Screening crystals of space group Cmmm that contain nitrogen for a given value of shear modulus

This section searches 12 crystals of space group Cmmm that contain nitrogen for one whose shear modulus is 123.4 GPa, within 3.0 GPa. Each candidate is calculated in turn with PET-OMat-S in UPET 0.3.1.

The following table lists the formation energy of each candidate, taken from earlier calculations.

```
candidate  formation energy (eV/atom)
Hf4TiCrN6                       -1.57
Sc2AlInN4                       -1.12
Mn2Fe2N                         -0.10
ZrHfTi2N2                       -1.32
ZrTi2N3                         -1.73
Hf3CN2                          -1.59
TiCrN                           -0.90
Hf2TiTaN4                       -1.58
YScAlN3                         -1.43
YSc8AlN10                       -1.80
TaNb3N4                         -0.91
ZrV3N4                          -1.15
```

Since earlier results for crystals of space group Cmmm that contain nitrogen show that those with a higher formation energy mostly have a lower shear modulus, the formation energy of each candidate offered a guide to where its shear modulus would lie. The first result is that of ZrTi2N3: 138.0 GPa. With the value too high, a candidate with a higher formation energy follows. Hf4TiCrN6, whose formation energy is -1.57 eV/atom, gives 142.1 GPa. Contrary to the rule of thumb, Hf4TiCrN6 lies further from the target, which shows that the formation energy alone does not decide the result. The search goes on. With the value too high, a candidate with a higher formation energy follows. ZrHfTi2N2, whose formation energy is -1.32 eV/atom, gives 87.6 GPa. A straight line through the last two results puts the target at a formation energy of about -1.48 eV/atom. Of the candidates left, YScAlN3 comes nearest (-1.43 eV/atom), and it gives 123.5 GPa. This matches the target of 123.4 GPa, so the search stops with this crystal.